### Surface energy across films with (11-20) faces: looking for a match to the target

We looked for a crystal among 9 films with (11-20) faces whose surface energy is 1.32 J/m², within 0.04 J/m², calculating one candidate at a time using PET-OMAD-S in UPET. Earlier calculations give the following values of mean nearest-neighbour distance for the candidates.

| candidate | crystal structure | film | mean nearest-neighbour distance (Å) |
|---|---|---|---|
| Si3GeSnC3(11-20) | P3m1 | 5.0 Å | 1.93 |
| GaP(11-20) | wurtzite | 3.8 Å | 2.29 |
| SnGeSiC(11-20) | P3m1 | 3.7 Å | 2.00 |
| ZnCdSe2(11-20) | R3m | 6.2 Å | 2.45 |
| Hg2TeSe(11-20) | P3m1 | 8.8 Å | 2.65 |
| LiCuPb(11-20) | P6_3/mmc | 9.3 Å | 2.71 |
| Cd3Te2Se(11-20) | P3m1 | 8.9 Å | 2.68 |
| Al4SiC2(11-20) | R-3m | 3.6 Å | 2.00 |
| MgSiN2(11-20) | P3m1 | 9.3 Å | 1.77 |

Within films with (11-20) faces, the mean nearest-neighbour distance and the surface energy have mostly moved in opposite directions in earlier results: a larger mean nearest-neighbour distance, a lower surface energy. That helps decide where to look.

First in line is ZnCdSe2(11-20). Its surface energy is 0.36 J/m².

Too low, so we looked for a smaller mean nearest-neighbour distance. The choice is Si3GeSnC3(11-20), whose mean nearest-neighbour distance is 1.93 Å, and the result is 1.31 J/m².

This crystal is the one we were looking for, so the search stops here.